## Tuning the density of ZrB2 (P6/mmm) by biaxial strain in the (10-10) plane

Search for the biaxial strain in the (10-10) plane that brings the density of ZrB2 (P6/mmm) to 6.078 g/cm³, within 0.010 g/cm³, using r2SCAN calculations in the unnamed code. Only -1, -0.5, 0, +0.5 and +1 % can be run, and nothing else is available.

The first calculation, at -0.5 %, comes out at 6.125 g/cm³. As the value is too high and stretching a crystal usually lowers its density, the search moves to +0.5 %. This gives 6.022 g/cm³. The last two runs, joined by a straight line, meet the target at roughly -0.04 %. Using 0 %, the nearest available, gives 6.074 g/cm³. That meets the target of 6.078 g/cm³ within tolerance. No further runs needed.

For reference, the full list of runs, in the sequence they were done:

```
strain (%)  density (g/cm³)
-0.5                  6.125
0.5                   6.022
0                     6.074
```